**Exercise: finding a target effective electron mass among crystals that contain tantalum**

In this exercise, the effective electron mass of 16 crystals that contain tantalum is calculated one candidate at a time, using r2SCAN in GPAW, until one comes within 0.070 mₑ of 0.927 mₑ.

Earlier calculations have already provided the band gap for all the candidates, which are listed here.

```
candidate   structure  band gap (eV)
Ta3N5            Cmcm            1.6
TaAl2BiO8          P2            2.2
Ta2O5            Pbam            3.5
LaLuTa2O8          P2            4.5
ScTaPb2O6       Fm-3m            3.0
NaTaN2           R-3m            1.7
Ta2S5            Pbam            0.8
La2LuTaO7        Cmmm            3.5
LaTaPb2O6        C2/m            2.3
KTaO3             R-3            5.0
TaAgN2           R-3m            1.2
TaAlPb2O6       Fm-3m            3.2
LaTaO4           Cmmm            2.8
TaPO5            C2/c            4.1
Ta2O5            C2/c            3.6
ScTaNbAlO8         Cm            3.8
```

Earlier results for crystals that contain tantalum show that those with a larger band gap mostly have a larger effective electron mass, and we use this to guide the choice.

First, TaAlPb2O6 is calculated, giving an effective electron mass of 0.281 mₑ. To bring the value up, we pick a crystal with a larger band gap: TaPO5, at 4.1 eV. This gives 0.880 mₑ. As this falls within the tolerance, the search ends with this crystal, after two runs in total.